## How to set the biaxial strain in the (0001) plane so that LiAlO2 (R-3m) reaches a chosen density

The question is at which biaxial strain in the (0001) plane the density of LiAlO2 (R-3m) reaches 3.31 g/cm³, within 0.01 g/cm³. I answered it with PBEsol calculations in VASP 6.6.1. Only the following settings are available for the runs: -0.75, 0, +0.75 and +1.5 %.

I started at 0 %, which gives 3.40 g/cm³. The value so far is too high. Since stretching a crystal usually lowers its density, the next setting to try is +1.5 %, and that gives 3.31 g/cm³. That meets the target within the tolerance, and the search ends here.